The search described here concerns the pressure at which the electronic permittivity of AlAs (zinc blende) attains 9.503, allowing a deviation of 0.020. It relies on calculations with PBE, run in Quantum ESPRESSO 7.5. The set of permitted settings comprises 0, 1, 2 and 4 GPa and nothing beyond these.

The starting point is 0 GPa, which gives 9.592. At the limit of the range the value obtained was higher than required. The search therefore moves inward to 2 GPa, for which the calculation gives 9.412. A straight line through the last two runs reaches the target at about 1.0 GPa. The nearest available setting is 1 GPa, which gives 9.495. With this result the target of 9.503 is met within the tolerance, and the search is complete.

The complete set of runs is given in the table below, in chronological order.

```
pressure (GPa)  electronic relative permittivity
0                                          9.592
2                                          9.412
1                                          9.495
```